This memo sets out a search for the biaxial strain in the (001) plane giving ZrHf2GeO8 (C2) an effective hole mass of 2.46 mₑ within 0.02 mₑ, using LDA calculations in the unnamed plane-wave code. Only the settings -1.2, 0, +1.2 and +2.4 % are available for calculation.

A first calculation at 0 % yields 2.56 mₑ. Too high, and the direction is not yet known, so a second point was taken at +2.4 %, giving 2.45 mₑ. That is close enough to the target, and the search stops at this point. Interpolation between the runs suggests that 2.46 mₑ exactly corresponds to about +2.18 %.